This section asks one question. What share of Al replaced by Ga gives Al2O3 (R3m) a volume per atom of 9.531 Å³, within 0.070 Å³? Runs with MACE-MPA-0+D3(BJ) in MACE settle it. The calculations can be done at 0, 25, 50, 75 and 100 % only.

We start at 0 %. The result is 9.137 Å³.
The search started from an extreme setting. That run gave a value that was too low. All remaining settings therefore lie on one side. The next choice was 25 %, which gave 9.380 Å³.
By a linear estimate from the last two runs, the target lies near 41 %. The closest setting is 50 %. Its result is 9.754 Å³.
The search ends without a match. The settings 25 % and 50 % are neighbours, and the target of 9.531 Å³ lies between their results. Neither result is within the tolerance. The closest is 25 %, with 9.380 Å³. A straight line between the two results reaches the target at about 35 %.